Our task is to find the biaxial strain in the (010) plane at which ZnCu6Bi (Pmm2) has a strain normal to the plane of −3.0 %, within 0.3 %. Calculations with SevenNet-l3i5, run in SevenNet, will answer it. Only the settings -2, -1, +1 and +2 % are open to calculation, and no values in between can be tried.

The search opens with a run at −2 %, which gives 3.3 %. So far the value is too high. Physics gives a clear hint here: a crystal that is stretched in a plane usually gets thinner across it. Following that hint, we move to −1 % and obtain 1.6 %.

A linear estimate from the last two runs puts the target near +1.7 %. The nearest setting we can use is +2 %, and it gives −3.1 %. That is close enough to the target of −3.0 %, so we stop.